This search determines the biaxial strain in the (0001) plane that gives VReS4 (P-6m2) a volume per atom of 16.571 Å³ within 0.060 Å³. Each run is a PBE+D3(BJ) calculation in VASP 6.6.1. The available settings are limited to -1.5, 0, +1.5 and +3 %.

The initial run is at 0 %. It gives 16.178 Å³. The value so far is too low. Since stretching a crystal usually gives it more volume, the next setting is +3 %, which gives 17.059 Å³. Fitting a straight line to the last two results puts the target near +1.3 %. The run is made at +1.5 %, the nearest available setting, giving 16.605 Å³. This is within the tolerance, and the search ends here.